Among 8 crystals that contain nitrogen, we look for one with a minimum direct gap of 3.134 eV within 0.100 eV. DSH calculations in VASP handle one candidate after the other. All structures use geometries that HSE06 relaxed beforehand.

The table below lists the mean atomic mass of each candidate, which is already known.

| candidate | mean atomic mass (u) |
|---|---|
| GaBN2 (R3m) | 27.14 |
| Ga3AsN2 (Cmc2_1) | 52.02 |
| BaZrN2 (P4/nmm) | 64.14 |
| ScBN2 (R3m) | 20.95 |
| Ga3PN2 (Cmc2_1) | 44.69 |
| InBN2 (R3m) | 38.41 |
| InAlN2 (P3m1) | 42.45 |
| AlBN2 (R3m) | 16.45 |

In earlier results, crystals that contain nitrogen whose mean atomic mass is higher mostly show a minimum direct gap that is smaller. The choice of candidates relies on this.

For BaZrN2, the first candidate, the calculation yields 2.360 eV. The result falls short of the target. We pick Ga3AsN2, with a lower mean atomic mass of 52.02 u, and obtain 2.472 eV. To raise the value, the next candidate is Ga3PN2, with a lower mean atomic mass of 44.69 u. It gives 3.103 eV. This crystal reaches the target of 3.134 eV within the tolerance, and the search stops.